Selection of films with (111) faces that contain platinum with a given surface energy

The aim is to find, among 13 films with (111) faces that contain platinum, one with a surface energy of 1.22 J/m² within 0.04 J/m². Candidates are calculated one after the other with PBEsol in VASP 6.6.1.

For each candidate, the mean nearest-neighbour distance from earlier calculations is given in the table.

```
candidate   crystal structure    film  mean nearest-neighbour distance (Å)
Fe3Pt(111)         Cu3Au type   4.2 Å                                2.557
TiPt3(111)         Cu3Au type   4.5 Å                                2.572
MnPt3(111)         Cu3Au type   6.7 Å                                2.710
AgPt3(111)         Cu3Au type   6.8 Å                                2.750
NdPt3(111)         Cu3Au type   4.7 Å                                2.774
In2Pt(111)       antifluorite  11.0 Å                                2.736
Co3Pt(111)         Cu3Au type   4.2 Å                                2.416
FePt3(111)         Cu3Au type   8.9 Å                                2.652
Cu3Pt(111)         Cu3Au type  10.6 Å                                2.570
InPt3(111)         Cu3Au type   4.6 Å                                2.739
PtRu3(111)         Cu3Au type   8.8 Å                                2.604
Au3Pt(111)         Cu3Au type   7.0 Å                                2.826
HgPt3(111)         Cu3Au type   4.6 Å                                2.731
```

Among films with (111) faces that contain platinum, a larger mean nearest-neighbour distance has mostly gone with a lower surface energy in earlier results, and the search uses this as a guide.

A first calculation for MnPt3(111) gives 2.03 J/m². The result exceeds the target. The next candidate therefore has a larger mean nearest-neighbour distance: Au3Pt(111) (2.826 Å), which gives 1.20 J/m². This crystal satisfies the tolerance and is the one looked for, and the search concludes after two runs.